Here we search 9 crystals of space group C2/m for one whose electronic permittivity comes to 4.14 within 0.03. Calculations with r2SCAN+D3(BJ)-ATM in the unnamed plane-wave code are run for one candidate at a time. Keep in mind that a different method, r2SCAN, was used to relax the crystal structures before these calculations were done.

The table below lists the minimum direct gap for each candidate, taken from earlier calculations.

<table>
<tr><th>candidate</th><th>minimum direct gap (eV)</th></tr>
<tr><td>YNbO4</td><td>4.363</td></tr>
<tr><td>Sc2S3</td><td>1.657</td></tr>
<tr><td>Mg2TiGeO6</td><td>2.852</td></tr>
<tr><td>Ga2O3</td><td>3.053</td></tr>
<tr><td>Sc2Ge2O7</td><td>5.169</td></tr>
<tr><td>NbAlO4</td><td>4.271</td></tr>
<tr><td>LaNbO4</td><td>4.071</td></tr>
<tr><td>Mg2GeSnO6</td><td>3.202</td></tr>
<tr><td>Mg2SiGeO6</td><td>4.577</td></tr>
</table>

Among crystals of space group C2/m, earlier results show that the electronic permittivity is mostly lower when the minimum direct gap is larger. This guided which candidate we tried.

1. We start with Sc2S3. Its electronic permittivity is 7.15.
2. This is too high, so we next take a crystal with a larger minimum direct gap: Mg2SiGeO6, whose minimum direct gap is 4.577 eV. It gives 3.41.
3. A linear estimate from the last two results points to a minimum direct gap of roughly 4.007 eV. Among the crystals not yet calculated, LaNbO4 is nearest at 4.071 eV, and we obtain 4.13.

That matches the target of 4.14, and so this crystal is the one sought. The search took three runs in total.